Among 11 crystals of three elements, which one reaches a minimum direct gap of 1.222 eV, within 0.200 eV? Candidates are calculated one by one with vdW-DF-cx in Quantum ESPRESSO. Structures came from an earlier relaxation with PBEsol. The table lists the known mean atomic mass for each candidate.

```
candidate,structure,mean atomic mass (u)
Cd2TeSe,Pmn2_1,108
MgCd2S3,P3m1,58
GaBO3,R-3c,26
BeCd2S3,P3m1,55
MgTiO3,R-3c,24
MgZnO2,R-3m,30
Na3SbS4,I-43m,40
Si5GeSn2,Cmm2,56
KAsF6,R-3m,29
CaMgS2,R-3m,32
Cd5SeS4,Cm,77
```

Among crystals of three elements, a higher mean atomic mass mostly goes with a smaller minimum direct gap, at least in earlier results. That is a useful guide here.

First up is CaMgS2, which gives 3.697 eV.

That is too high, so a crystal with a higher mean atomic mass comes next: Cd5SeS4, whose mean atomic mass is 77 u. It gives 0.815 eV.

Too low. Moving to a lower mean atomic mass, the next candidate is MgCd2S3 at 58 u, giving 1.505 eV.

After three runs, I have to report no hit. The guiding rule, together with what the runs gave, puts the mean atomic mass of the wanted crystal between 58 u and 77 u, with 1.222 eV as the aim. No candidate left untried falls there. Nearest was MgCd2S3, with 1.505 eV.